# In-plane stress of Fe2Ni3Pt3 (P4mm) as a function of biaxial strain in the (001) plane

At which biaxial strain in the (001) plane does the in-plane stress of Fe2Ni3Pt3 (P4mm) come to −4.5 GPa, within 0.4 GPa? Calculations with PET-OMat-S in UPET give the answer. Calculations are available only at the following settings: -2, -1, +1 and +2 %.

At +2 %, the first run gives 4.0 GPa.

The value so far is too high. Since more stretching needs more tensile stress, the next run moves to −1 %, which gives −2.6 GPa.

Drawing a straight line through the last two results, we expect the target at about −1.9 %. The run at −2 %, the nearest setting we can use, gives −4.4 GPa.

The result lies within the tolerance, and no further runs are needed.

The following table gathers the runs discussed above and keeps the order in which they were made.

\begin{tabular}{lr}
\hline
strain (\%) & in-plane stress (GPa) \\
\hline
2 & 4.0 \\
-1 & -2.6 \\
-2 & -4.4 \\
\hline
\end{tabular}